A wanted band gap sought among crystals of space group R3m that contain selenium

To identify which of 13 crystals of space group R3m that contain selenium reaches a band gap of 0.325 eV, within 0.070 eV, the candidates are calculated in turn with PBE in FLEUR MaX-R8.1. The crystal structures had been relaxed beforehand with PBEsol. The table below gives the mean atomic mass, which is known beforehand for each candidate.

```
candidate    mean atomic mass (u)
MgZnSe2                      61.9
ZnPbSeS                      95.9
HgPbSeS                     129.7
Zn3Cd2Se2S3                  67.5
MgPbSeS                      85.6
MgHgTeSe                    107.9
MgCdSe2                      73.7
Mg2SeS                       39.9
ZnCdSe2                      83.9
Mg2Zn2TeSe3                  68.0
ZnHgTeSe                    118.1
MgHgSe2                      95.7
Hg4Te3Se                    158.0
```

For crystals of space group R3m that contain selenium, a higher mean atomic mass has mostly been found together with a smaller band gap. The next candidate is chosen on this basis. As the first candidate, MgZnSe2 is calculated, and its band gap comes out as 1.687 eV. Too high a value is obtained, so the search moves to a higher mean atomic mass. For ZnHgTeSe, with 118.1 u, the result is 0.000 eV. A straight line through the last two results places the target at a mean atomic mass of about 107.3 u. Of the remaining candidates, MgHgTeSe comes nearest (107.9 u) and gives 0.000 eV. Too low a value is obtained, so the search moves to a lower mean atomic mass. For MgHgSe2, with 95.7 u, the result is 0.296 eV. The target is met by this crystal, so no further candidates are examined.